## Which of the crystals of space group Aem2 that contain sulfur reaches a wanted lattice parameter b

I look among 10 crystals of space group Aem2 that contain sulfur for one with a lattice parameter b of 7.7769 Å within 0.0200 Å, calculating each candidate in turn with PET-OMat-S in UPET 0.3.1.

I already have the mean atomic mass for every candidate, as listed here.

| candidate | mean atomic mass (u) |
|---|---|
| GaCuTeS | 73 |
| TiZnCu2Se2S2 | 58 |
| MgCdHg2Te3S | 119 |
| Zn4TeSe2S | 72 |
| GaAgTeS | 84 |
| LiGaTeS | 59 |
| In2CdS4 | 67 |
| CdCu2SiS4 | 49 |
| ZnIn2S4 | 60 |
| GaAuTeS | 107 |

For crystals of space group Aem2 that contain sulfur, a higher mean atomic mass has mostly gone with a larger lattice parameter b in earlier results, and this guided my choice.

Starting with In2CdS4, I obtain a lattice parameter b of 8.1854 Å.

That is too high, so I take a crystal with a lower mean atomic mass next: CdCu2SiS4, with 49 u. It gives 7.7787 Å.

It matches the target of 7.7769 Å, so the search ends with this crystal.